Aim: find the strain along [001] under uniaxial stress at which the transverse strain of Nb2Co2SiGe (P-4m2) reaches 0.3 %, within 0.1 %. Calculations with PBEsol in Quantum ESPRESSO answer this. Runs are possible only at -2.4, -1.2, +1.2 and +2.4 %.

Run 1 is at −2.4 %. It gives 0.7 %.

Result so far: too high. From physics, a crystal that is stretched in one direction usually shrinks across it. The search therefore continues with −1.2 %, which gives 0.3 %. This lies within the tolerance. The search is complete after two runs.